## YAgO2 (P6_3/mmc): finding the pressure that gives the wanted band gap

At which pressure does the band gap of YAgO2 (P6_3/mmc) reach 2.58 eV, within 0.01 eV? I answered this with WC calculations in FLEUR. I used structures that had already been relaxed with r2SCAN. I have 0, 4, 8, 12 and 16 GPa to choose from when setting up runs, and nothing in between.

The first run, at 4 GPa, gives 2.53 eV.

The result is too low. I made a second run at 0 GPa to find the direction, and it gives 2.47 eV.

Drawing a straight line through the last two results puts the target near 7.3 GPa. So next is 8 GPa, giving 2.58 eV.

With 2.58 eV at 8 GPa, the target of 2.58 eV is met. I needed three runs.